## Which of the crystals that contain zinc meets the minimum direct gap target

This search goes through 11 crystals that contain zinc, one at a time, until one shows a minimum direct gap of 1.1 eV within 0.1 eV. Method: WC in SIESTA. Before these runs, all structures were relaxed using r2SCAN. Candidates with their known mean atomic mass:

| candidate | structure | mean atomic mass (u) |
|---|---|---|
| ZnIn4P4S | R3m | 68.1 |
| Mg4ZnO5 | C2/m | 24.3 |
| Zn4SiSnO8 | F-43m | 38.3 |
| Zn6Te3Se2S | P3m1 | 80.4 |
| ZnCdSiGeO6 | R3 | 37.4 |
| Zn5Te3Se2 | Cm | 86.8 |
| Zn4TeSe3 | P3m1 | 78.3 |
| MgZn4Te5 | R3m | 92.4 |
| Mg2Zn2Te3S | Pmm2 | 74.3 |
| TiZnO3 | R-3 | 32.2 |
| LaZnPO | R-3m | 62.8 |

In crystals that contain zinc, mean atomic mass is a useful guide, since earlier results mostly pair a higher mean atomic mass with a smaller minimum direct gap.

First candidate: Mg4ZnO5, with a minimum direct gap of 4.0 eV. That is too high, so the next candidate should have a higher mean atomic mass: Zn5Te3Se2, with 86.8 u, which gives 1.1 eV. This is the crystal sought, and the search ends.